Our question concerns Zn6Te5Se (P3m1): which strain along [1-100] under uniaxial stress yields a mean nearest-neighbour distance of 2.5929 Å within 0.0006 Å? We proceed by running vdW-DF-cx calculations in SIESTA. Calculations are available only at -2, -1, 0, +1 and +2 %, so the answer has to be one of these settings.

A first calculation at 0 % yields 2.5912 Å. Because stretching a crystal usually moves its atoms apart and the current value is too low, the search moves to +2 %. The result there is 2.5949 Å.

Drawing a straight line through the last two results, we expect the target near +0.9 %. We therefore run at +1 %, the closest available setting, and obtain 2.5928 Å. Since this is within the tolerance of the target value, the search is complete after three runs.